### The volume per atom of crystals that contain aluminium and a search for a set value

We search 11 crystals that contain aluminium for a volume per atom of 19.4 Å³, allowing 0.5 Å³. One candidate at a time is calculated with PET-OMAD-S in UPET. The table below lists the mean atomic mass of every candidate, known beforehand.

```json
[
  {"candidate": "AlB3As2P2", "structure": "R3m", "mean atomic mass (u)": 34},
  {"candidate": "AlBSbP", "structure": "R3m", "mean atomic mass (u)": 48},
  {"candidate": "AlInAsP", "structure": "Cm", "mean atomic mass (u)": 62},
  {"candidate": "Al8InBSb4As6", "structure": "Pm", "mean atomic mass (u)": 64},
  {"candidate": "Ta3AlC", "structure": "Pm-3m", "mean atomic mass (u)": 116},
  {"candidate": "AlInSbP", "structure": "Cm", "mean atomic mass (u)": 74},
  {"candidate": "AlGaInAs3", "structure": "Cm", "mean atomic mass (u)": 73},
  {"candidate": "AlIn2BSb4", "structure": "Cm", "mean atomic mass (u)": 94},
  {"candidate": "Al2In2BiAs3", "structure": "Amm2", "mean atomic mass (u)": 90},
  {"candidate": "TiNbAl4", "structure": "Amm2", "mean atomic mass (u)": 41},
  {"candidate": "CaAl2C2", "structure": "P-3m1", "mean atomic mass (u)": 24}
]
```

For crystals that contain aluminium, earlier results link mean atomic mass and volume per atom: where the mean atomic mass is higher, the volume per atom is mostly larger. This trend guides the choice.

The calculation for CaAl2C2, the first candidate, gives 12.8 Å³. The value falls short of the target. A crystal with a higher mean atomic mass is next, AlInAsP with 62 u, and it gives 24.0 Å³. The linear estimate from the last two results places the target near a mean atomic mass of 46 u. The closest candidate left is AlBSbP (48 u), which yields 19.2 Å³. Its value matches the target of 19.4 Å³ within the tolerance, so this is the crystal we were looking for.